For SiGeO4 (Cm), the biaxial strain in the (100) plane required for a minimum direct gap of 4.34 eV within 0.01 eV is located by successive PBE runs in VASP. Calculations are available only at the following settings: -3, -2, -1 and 0 %.

The search starts at 0 %, giving 4.31 eV.

With the first result, obtained at the end of the range, lying below the target, the remaining candidates all lie on one side. -1 % follows and yields 4.34 eV. This meets the target of 4.34 eV within tolerance, and the search stops.